This section searches for the share of P replaced by Sb that gives Al2AsP (R3m) a lattice parameter c of 19.500 Å, with a tolerance of 0.060 Å. All runs use PBE, as implemented in GPAW. The available settings are limited to 0, 33.3, 66.7 and 100 %.

The first run, at 33.3 %, gives 19.862 Å. The value is above the target. Since a single run gives no direction, a second run follows at 0 %, with 19.483 Å. The result lies within the tolerance, so the search stops here.